Using PET-OMat-S in UPET, we calculate the bulk modulus of 11 crystals of space group P2/m that contain selenium one by one until we find a bulk modulus of 40.51 GPa within 2.00 GPa.

Earlier calculations give the formation energy of each candidate, as listed in the table below.

| candidate | formation energy (eV/atom) |
|---|---|
| ScAlSeS2 | -1.152 |
| Pb4TeSeS2 | -0.501 |
| RuMoTe2Se2 | -0.206 |
| Ge4Te2SeS | -0.116 |
| CaY2Se4 | -1.932 |
| CoNiSe4 | -0.267 |
| Pb6Te2SeS3 | -0.473 |
| Sn4Te2SeS | -0.350 |
| LiNiSe2S2 | -0.415 |
| Pb4Te2SeS | -0.472 |
| FeRuTe2Se2 | -0.255 |

Earlier results for crystals of space group P2/m that contain selenium show that those with a higher formation energy mostly have a higher bulk modulus. We use this to decide which candidate to try next.

The first candidate is Ge4Te2SeS, and its bulk modulus comes out as 49.25 GPa. The value exceeds the target. Next is CoNiSe4, with a lower formation energy, namely -0.267 eV/atom. The calculation gives 95.16 GPa. This is a step in the wrong direction: CoNiSe4 moved away from the target even though the formation energy suggested otherwise. We carry on. To bring the value down, the next choice has a lower formation energy: ScAlSeS2, at -1.152 eV/atom, giving 54.42 GPa. The value exceeds the target, so CaY2Se4, with a lower formation energy of -1.932 eV/atom, comes next and gives 40.17 GPa. The search ends here, since this is the crystal we wanted.